## On the share of In replaced by Ga required for a chosen mean nearest-neighbour distance in InSbTe3 (single layer)

At which share of In replaced by Ga does the mean nearest-neighbour distance of InSbTe3 (single layer) reach 2.8899 Å, within 0.0040 Å? Calculations with LDA in SIESTA 5.4.2 are used to find out. No setting other than 0, 33.3, 66.7 and 100 % is available for a run.

A first calculation at 100 % yields 2.8756 Å. A value too low at the extreme setting leaves settings on one side only. Of these, 66.7 % comes next. Its result is 2.8872 Å. This is within the tolerance, and the search ends.